The target was an electron affinity of 5.29 eV, with a tolerance of 0.08 eV, and the candidates were 12 films that contain silver. Each run used PBE in the unnamed plane-wave code and covered a single candidate.

The band gap of each candidate was already known from earlier calculations and is listed below.

| candidate | crystal structure | film | band gap (eV) |
|---|---|---|---|
| AlAgTe2(11-20) | R-3m | 8.2 Å | 2.14 |
| AgGaS2(110) | I-42d | 6.1 Å | 1.93 |
| AgHF2(10-10) | R-3m | 5.6 Å | 1.11 |
| Ga2Ag2SeS3(110) | – | 8 Å, Se at the surface | 1.67 |
| InAgSe2(110) | I-42d | 10.9 Å | 0.91 |
| Ag4GeCS6(010) | Cm | 11.8 Å | 0.72 |
| Li3AgBrCl3(100) | I4mm | 10.3 Å | 2.69 |
| AgReO4(001) | I4_1/a | 11.6 Å | 2.45 |
| Cs2YAgF6(110) | Fm-3m | 10.0 Å | 2.64 |
| K3Ag2Cl5(110) | – | 11 Å, Ag at the surface | 2.30 |
| TaAgS3(110) | Cmcm | 9.9 Å | 0.24 |
| AgP2(001) | P2_1/c | 18.1 Å | 0.25 |

Earlier data on films that contain silver showed a larger band gap mostly paired with a smaller electron affinity. The next candidate was chosen with this in mind.

The search started with Li3AgBrCl3(100). Its electron affinity was 3.20 eV. The last value fell short of the target, so AgP2(001), with its smaller band gap of 0.25 eV, was calculated next, giving 4.88 eV. The value lay below the target, so the search moved to a smaller band gap. For TaAgS3(110), with 0.24 eV, the calculation gave 5.35 eV. This crystal fell within the tolerance, so the search was complete after three runs.